**Looking for the strain along [001] under uniaxial stress that gives Mg3ZnTe4 (Cmmm) the wanted volume per atom**

Goal for Mg3ZnTe4 (Cmmm): find the strain along [001] under uniaxial stress at which its volume per atom reaches 24.89 Å³, within 0.02 Å³. We calculate this with PET-OMAD-S in UPET. The available settings are limited to -1.5, 0, +1.5 and +3 %, and the answer must be sought among these.

The first run, at 0 %, gives 25.04 Å³. −1.5 % is the next setting to try, since the current value is too high and stretching a crystal usually gives it more volume. It comes out at 24.89 Å³. This falls within the tolerance of the target, and the search ends after two runs.